# Adjusting share of Sb replaced by As to obtain a given density for AlGa2In2Sb5 (Cm)

I want to find the share of Sb replaced by As at which AlGa2In2Sb5 (Cm) has a density of 4.98 g/cm³, within 0.01 g/cm³. For this, I run PBE calculations in VASP 6.6.1. The set of settings I can compute is fixed to 0, 40, 60, 80 and 100 %, and no other setting can be checked.

The first run, at 60 %, gives 5.05 g/cm³. The value is above the target, and one run does not show the direction. A second run at 100 % gives 4.94 g/cm³. The linear estimate from the last two runs is about 85 %. The closest setting is 80 %. It gives 5.00 g/cm³. No available setting meets the tolerance. The target of 4.98 g/cm³ lies between the results for 80 % and 100 %, which are neighbouring settings, but neither result is close enough. The closer of the two is 80 %, at 5.00 g/cm³. A straight line between the two results reaches 4.98 g/cm³ at about 87 %.